Which of 10 crystals of four elements has a maximum zone-centre phonon frequency without LO shift of 707.6 cm⁻¹, within 20.0 cm⁻¹? The maximum zone-centre phonon frequency without LO shift is calculated for one candidate at a time, with PET-MAD-S 1.6 in UPET.

We already have the volume per atom of each candidate from earlier calculations. They are listed below.

| candidate | volume per atom (Å³) |
|---|---|
| Lu2GaInSe6 (P-3m1) | 27.749 |
| SnSb2Te2S2 (I-4m2) | 28.415 |
| Al2GaIn2N5 (Cm) | 12.467 |
| Sr2ZrCN4 (C2/m) | 13.768 |
| TiNb4C2N3 (R-3m) | 10.832 |
| K2AuAsCl6 (Fm-3m) | 26.862 |
| In4Te2SeS (I-4m2) | 27.080 |
| ZrTi2WC4 (I-4m2) | 10.877 |
| AlCuSeS (P-4) | 19.919 |
| CaSnNCl (R3m) | 21.546 |

Earlier results for crystals of four elements show that a larger volume per atom mostly goes with a lower maximum zone-centre phonon frequency without LO shift. We use this to choose.

The calculation for SnSb2Te2S2 comes first. It gives a maximum zone-centre phonon frequency without LO shift of 223.8 cm⁻¹.

That is too low. So a crystal with a smaller volume per atom is next: Al2GaIn2N5, with 12.467 Å³. It gives 746.6 cm⁻¹.

The last two results give a straight line. The target lies at a volume per atom of about 13.657 Å³. Of the candidates left, Sr2ZrCN4 is closest (13.768 Å³). It gives 694.7 cm⁻¹.

This crystal fits. The search stops here.